Screening crystals of two elements by minimum direct gap

Which of 12 crystals of two elements has a minimum direct gap of 2.79 eV, within 0.20 eV? We calculate the minimum direct gap one candidate at a time with PBEsol+D3(BJ) in Quantum ESPRESSO. The crystal structures come from an earlier relaxation with r2SCAN. For every candidate, the mean atomic mass is known in advance. The table lists it.

```
candidate    structure  mean atomic mass (u)
AlN          NiAs type                 20.49
AlN          rock salt                 20.49
SiC             P6_3mc                 20.05
GaN          rock salt                 41.87
SrO2            I4/mmm                 39.87
SiO2          P4_12_12                 20.03
GaN           P4_2/mnm                 41.87
AlN           wurtzite                 20.49
InBr3             R-3c                 88.63
SnS2             Fd-3m                 60.94
SrSe2           I4/mmm                 81.85
AlSb       zinc blende                 74.37
```

For crystals of two elements, earlier results show that the minimum direct gap mostly falls as the mean atomic mass rises, with a higher mean atomic mass giving a smaller minimum direct gap. This steers the search.

Our first calculation, for AlN (wurtzite), yields a minimum direct gap of 4.14 eV.

To bring the value down, we take SrO2, a crystal with a higher mean atomic mass of 39.87 u. The result is 2.85 eV.

This is the crystal in question, and the search ends after two runs.